For AlGa2In2Sb5 (C222_1), I want to know at which share of Ga replaced by B the bulk modulus equals 49.56 GPa to within 0.70 GPa. I run UPET 0.3.1 with PET-OMat-S at a series of settings to find out. I can only run calculations at the following settings: 25, 50, 75 and 100 %.

My first calculation was at 75 %. The result is 50.99 GPa. The value is above the target, and with a single point I cannot tell which way to move. I tried 50 % next and got 47.38 GPa. The results for 50 % and 75 %, two neighbouring settings, bracket the target of 49.56 GPa, but both are outside the tolerance, so the search ends without a match. My closest result is 50.99 GPa, for 75 %. A straight line between the two results meets the target at about 65 %.